## Dependence of the density of YAs (rock salt) on the pressure

For YAs (rock salt), the pressure is varied until the calculated density equals 5.79 g/cm³ within 0.01 g/cm³. All runs use PBE in CP2K 2026.2. Calculations are available only at the settings 0, 1.5, 3 and 4.5 GPa.

The search begins at 0 GPa, where the result is 5.50 g/cm³.
At this stage the value was too low. It is known that pressure raises the density. The search therefore turned to 3 GPa, and the result was 5.70 g/cm³.
From the last two runs, a linear estimate puts the target at roughly 4.3 GPa. At 4.5 GPa, the nearest setting available, the result is 5.79 g/cm³.
The result falls within the tolerance, which ends the search after three runs.